Candidates among crystals that contain erbium with a prescribed volume per atom

Among 13 crystals that contain erbium, one with a volume per atom of 9.89 Å³, within 0.30 Å³, was searched for by calculating candidates one by one with PBE in VASP.

Known values of the mean atomic mass for all candidates are given in the following table.

```
candidate            mean atomic mass (u)
ErCo6Ni6B6 (R-3m)                      49
ErNi4P4 (I4/m)                         58
Er4MgNi (F-43m)                       125
ErCo2P (Pnma)                          79
HoEr2Mn11C4 (Cmmm)                     64
ErFe10Re2 (Immm)                       84
NdErFe17 (R3m)                         66
ErCr2Ga3 (Cmcm)                        80
ErGa2NiAu (P4/nmm)                    112
Er3Fe7C2 (P6_3/mmc)                    76
Er2Fe5Pb (Cmcm)                       103
ErCr3B3C (Cmcm)                        46
ErCoSi3 (Cmmm)                         62
```

The choice of the next candidate was based on earlier results for crystals that contain erbium, in which a higher mean atomic mass mostly accompanies a larger volume per atom.

1. Starting with Er2Fe5Pb, we obtain a volume per atom of 17.79 Å³.
2. Being too high, the value calls for a lower mean atomic mass. For ErNi4P4, with 58 u, the result is 13.55 Å³.
3. Next, ErCr3B3C was chosen for its lower mean atomic mass of 46 u, since the previous value was too high. It yields 10.01 Å³.

Accordingly, this is the crystal being sought, found after three runs.